The share of Zr replaced by Hf at which the volume per atom of ZrC (rock salt) reaches 12.40 Å³, within 0.03 Å³, was sought by calculations at the PBEsol level with VASP. The accessible settings are restricted to 0, 33.3, 66.7 and 100 %, and no runs are possible at any other value.

The search was started at 0 %. The result was 12.74 Å³. A value above the target was obtained in the first run, which used a setting at one end of the range. The search is therefore continued on the one remaining side, with 33.3 %. The result is 12.56 Å³. A linear estimate from the two most recent runs gives about 63 %. Since 66.7 % is the nearest available setting, it was used. The result was 12.38 Å³. The tolerance is met, and the search is concluded with three runs in total.